Among 10 crystals of space group Cm, we search for one with an effective hole mass of 0.271 mₑ within 0.020 mₑ, calculating each candidate separately with r2SCAN in VASP. The minimum direct gap of each candidate is known from earlier calculations and is listed in the table below.

```
candidate    minimum direct gap (eV)
Al4As3P                         2.19
Ge5Te3SeS                       0.85
Al2GaIn2Sb5                     0.75
AlGa2SbAs2                      1.00
YSc2InN4                        1.79
Zn4Te2SeS                       1.38
Al3InO6                         4.26
Al5GaP4N2                       0.66
AlGaIn2As4                      0.69
ZnCd6Te6Se                      1.11
```

For crystals of space group Cm, a larger minimum direct gap mostly goes with a larger effective hole mass, as earlier results show. We use this to choose.

Starting with Al2GaIn2Sb5, the calculation gives an effective hole mass of 0.113 mₑ. To bring the value up, the next candidate has a larger minimum direct gap: Ge5Te3SeS (0.85 eV). It returns 0.259 mₑ. With this crystal the search ends after two runs.